## Crystals of space group Pm that contain germanium screened for a given density

Among 10 crystals of space group Pm that contain germanium, we looked for a crystal with a density of 7.66 g/cm³, within 0.20 g/cm³. Each candidate was calculated separately with PBE in VASP.

Before the search, the mean atomic mass of every candidate was already known. The values are listed here.

```
candidate	mean atomic mass (u)
HfNi3Si3Ge	63.93
Cu2AgGe	76.90
NbSi2Ge4Pb	80.85
W4Si7Ge	83.72
Si5GeP7N	31.71
Li4TaNb3Ge4O20	34.31
TiPd3Si3Ge	65.50
HfNb3Si3Ge	76.76
PdIr3Si2Ge2	110.56
Si3Ge2C	40.25
```

We used a trend seen in earlier results for crystals of space group Pm that contain germanium: a higher mean atomic mass mostly went with a higher density.

The search began with TiPd3Si3Ge. Its density was calculated as 7.03 g/cm³. The value fell short of the target, so the search turned to a crystal with a higher mean atomic mass, HfNb3Si3Ge at 76.76 u. The result was 7.84 g/cm³. This was the crystal we had been looking for, and the search ended there.